### The biaxial strain in the (001) plane at which AlAs (zinc blende) reaches a target minimum direct gap

For AlAs (zinc blende), we search for the biaxial strain in the (001) plane that gives a minimum direct gap of 2.695 eV within 0.007 eV. The calculations use r2SCAN in VASP. Only the settings -3, -2, -1 and 0 % are open to calculation.

A first calculation at 0 % gives 2.637 eV. A first result below the target at the outermost setting leaves only one direction open. The search therefore turns to -2 % and finds 2.741 eV. From a linear estimate through the last two runs, the target lies at about -1.1 %. The closest setting we can use is -1 %, which gives 2.692 eV. The result meets the target within the tolerance, and the search stops after three runs.